I looked for the strain along [100] under uniaxial stress at which the volume per atom of TiTaC2 (P4/mmm) hits 10.452 Å³ (tolerance 0.010 Å³), using PBEsol in CP2K 2026.2. Runs are only available at -1, 0, +1 and +2 %.

The first run, at 0 %, gives 10.420 Å³. Since stretching a crystal usually gives it more volume and the value so far is too low, +2 % is the next setting to try. It gives 10.539 Å³. The last two runs, joined by a straight line, put the target near +0.5 %. The closest available, +1 %, gives 10.480 Å³. So the search ends without a match. Between neighbouring settings 0 % and +1 % the result passes 10.452 Å³, but neither is close enough. Best is +1 %, giving 10.480 Å³. Interpolating linearly, 10.452 Å³ would be reached at about +0.5 %.